Runs with MACE-MPA-0+D3(BJ) in MACE are used to find the share of Se replaced by Te at which Bi2SeO2 (I4/mmm) reaches a lattice parameter a of 3.897 Å. A deviation of up to 0.001 Å is accepted. Calculations are available only at 0, 7.69, 12.5 and 20 %.

The search starts at 20 %. The result is 3.916 Å. The first run used an extreme setting. Its value was too high. Only settings on one side remain. The next run uses 7.69 %. It gives 3.904 Å. A linear estimate from the last two runs puts the target near 0.5 %. The closest setting that can be used is 0 %. The run there gives 3.897 Å. This value is close enough to the target. The search is complete.